The task is to find the thickness of a film with (11-20) faces at which Sr2H3I (P-3m1) has an ionisation energy of 3.89 eV, to within 0.02 eV. The calculations use PBE in GPAW 26.7.0. The available settings are 4.2, 6.4, 8.5 and 10.6 Å, and no others can be used for a run.

We start at 10.6 Å and obtain 3.65 eV. With the first run at one end of the range giving too low a value, the search can only continue toward the other end. The next step is 8.5 Å, which yields 3.90 eV. Since this lies within the tolerance, we stop here.